**Screening films that contain copper by electron affinity**

Among 14 films that contain copper, the one with an electron affinity of 1.974 eV, within 0.090 eV, is sought. The electron affinity is calculated for one candidate at a time, with PBE in CP2K 2026.2. Relaxation of the structures was done beforehand, with PBEsol.

The band gap of each candidate is known from earlier calculations. The values are listed below.

```
candidate         crystal structure                     film  band gap (eV)
Sr2CuO3(010)                   Immm                    7.8 Å          0.770
AlIn2Cu3O6(100)                C2/m                   15.2 Å          0.384
Cu2O(111)                     Pn-3m                    4.9 Å          0.766
AlInCu2O4(11-20)               R-3m                    7.7 Å          0.204
CaCuP(11-20)               P6_3/mmc                    8.0 Å          0.784
ScIn2Cu3O6(010)                C2/m                    9.8 Å          0.619
LaCuSeO(100)                 P4/nmm                    8.0 Å          1.558
CuAgSnSe3(010)                   Cm                    4.1 Å          0.616
YIn2Cu3O6(010)                 C2/m                   15.2 Å          0.763
InCuSe2(110)                  I-42d                    8.2 Å          0.696
Li3Mg4CuN4(101)                   –  12 Å, Cu at the surface          1.254
CuAgS(010)                     Cmcm                   13.5 Å          0.317
AlGaCu2O4(11-20)              P-3m1                    4.4 Å          0.778
SrCuSb(11-20)              P6_3/mmc                    8.9 Å          0.783
```

Among films that contain copper, a larger band gap has mostly been found together with a smaller electron affinity. The choice of candidates is guided by this.

First, SrCuSb(11-20) is calculated. The result is 2.854 eV. The result is too high. A larger band gap is therefore sought. Li3Mg4CuN4(101) is chosen (1.254 eV), and it gives 2.239 eV. By a linear estimate, a band gap of about 1.457 eV is needed. The closest remaining candidate is LaCuSeO(100) (1.558 eV). The result is 2.024 eV. This crystal meets the requirement. The search is finished after three runs.